**The net spin moment per atom of crystals of space group C2/m: a search for a wanted value**

Which of these 9 crystals of space group C2/m has a net spin moment per atom of 0.406 μB, within 0.060 μB? To find out, we calculate the net spin moment per atom candidate by candidate, with PBEsol in VASP. The following table gives the density of states near the Fermi level for each candidate, as obtained in earlier calculations.

```
candidate  DOS within 0.2 eV of the Fermi level (states/eV per atom)
Sr2TaRuO6                                                      0.348
Fe2Co4Ni                                                       1.011
MnCoPd2                                                        0.951
CoAu2Rh                                                        1.264
Ni2Cu2Ru                                                       1.140
CoNi5                                                          1.310
Mn3Fe4Ni                                                       1.338
AlRuSb2O6                                                      0.344
AlCo2Ni                                                        1.299
```

The choice is guided by what earlier results show for crystals of space group C2/m. Within this group, a higher density of states near the Fermi level mostly comes with a larger net spin moment per atom. For CoAu2Rh, the first crystal we calculate, the net spin moment per atom is 0.618 μB. We are above the target, and a crystal with a lower density of states near the Fermi level comes next: Ni2Cu2Ru, at 1.140 states/eV per atom. Its result is 0.370 μB. This crystal is the one we were looking for, so the search ends here.